# A target Fermi velocity sought within crystals that contain germanium

This entry records the search for a crystal, among 9 crystals that contain germanium, with a Fermi velocity of 3.3 ×10⁵ m/s, within 0.3 ×10⁵ m/s. The Fermi velocity is calculated with PBEsol in SIESTA 5.4.2, one candidate at a time. Relaxation of the crystal structures had been carried out beforehand with r2SCAN.

The following table lists the candidates together with their mean atomic mass, which is already known.

```
candidate           mean atomic mass (u)
Ta2SiGe (Cmmm)                    115.65
Mn3Ge (Cu3Au type)                 59.36
Mo2SiGe (Cmmm)                     73.15
W2SiGe (Cmmm)                     117.10
Ti2SiGe (Cmmm)                     49.11
SiGe (NiAs type)                   50.36
NbGe2 (I4/mmm)                     79.39
V2GeC (R3m)                        46.63
Au3Ge (Fm-3m)                     165.88
```

The search is guided by earlier results for crystals that contain germanium: in these, a higher mean atomic mass is mostly accompanied by a higher Fermi velocity.

Calculated first, Ta2SiGe gives a Fermi velocity of 7.5 ×10⁵ m/s. With the value too high, Mo2SiGe is chosen next for its lower mean atomic mass of 73.15 u. The calculation returns 5.2 ×10⁵ m/s. That is too high, so the next candidate has a lower mean atomic mass: SiGe, at 50.36 u. It gives 11.7 ×10⁵ m/s. With SiGe, the value departs from the target rather than approaching it, so the mean atomic mass cannot be the sole guide. The search is continued. With the value too high, V2GeC is chosen next for its lower mean atomic mass of 46.63 u. The calculation returns 3.1 ×10⁵ m/s. This crystal therefore meets the target of 3.3 ×10⁵ m/s within the tolerance and is the one sought.